The aim is the biaxial strain in the (001) plane at which Si5Sn (P2_1/m) has a volume per atom of 22.570 Å³, to within 0.070 Å³. Calculations use r2SCAN in VASP. The choice is limited to -2, -1, 0, +1 and +2 %, since calculations are possible at these settings and at no others.

The search begins at 0 %, with a result of 22.219 Å³. It is known that stretching a crystal usually gives it more volume. Because the current value is too low, the next run used +1 % and obtained 22.564 Å³. That result is within the tolerance, and the search stops after two runs.